Matching the lattice parameter c of CuAgCl2 (P-4m2) to a target value through the pressure

For CuAgCl2 (P-4m2), the pressure giving a lattice parameter c of 6.04 Å (within 0.02 Å) is determined by a series of PBEsol runs in VASP. No settings other than 0, 1, 3 and 4 GPa were considered in the runs.

At 3 GPa, the first run yields 6.25 Å.
This is too high, and the direction of the required change is not known from one run, so a second run is made at 0 GPa. It gives 5.98 Å.
The target is estimated at about 0.7 GPa by a straight line through the last two points. A run at 1 GPa, the nearest available setting, gives 6.04 Å.
This is within the tolerance, and the search is ended.

The table below gives every run in the order performed.

```
pressure (GPa),c (Å)
3,6.25
0,5.98
1,6.04
```